## Search over biaxial strain in the (001) plane for a specified minimum direct gap of ZnGa4CdO8 (C2/m)

The question is at which biaxial strain in the (001) plane the minimum direct gap of ZnGa4CdO8 (C2/m) reaches 0.777 eV, within 0.005 eV. Calculations with PBE+D3 in GPAW are used to answer it. The crystal structures were relaxed beforehand with PBE. Only the settings -1, -0.5, 0, +0.5 and +1 % were available for the calculations.

A first calculation was made at -0.5 %. It gave 0.755 eV. The value falls short of the target, and one run alone does not indicate the direction. A second run at -1 % gave 0.775 eV. The target is thus met within the tolerance, and the search concludes.